## Biaxial strain in the (0001) plane and the maximum zone-centre phonon frequency without LO shift of SiO2 (P3_221): locating a target value

We want the maximum zone-centre phonon frequency without LO shift of SiO2 (P3_221) to be 1152.68 cm⁻¹, within 0.60 cm⁻¹. The question is which biaxial strain in the (0001) plane gives this. Calculations with PBEsol in VASP answer it. The runs can be done at 0, +1.2, +2.4 and +3.6 %. No other settings are possible.

Start with +1.2 %. The calculation returns 1144.13 cm⁻¹. The value is below the target. We do not yet know the direction. A second run at 0 % gives 1140.45 cm⁻¹. A straight line through the last two runs reaches the target at about +4.0 %. The nearest setting available is +3.6 %. It gives 1152.68 cm⁻¹. This value is close enough to the target of 1152.68 cm⁻¹. The search stops here.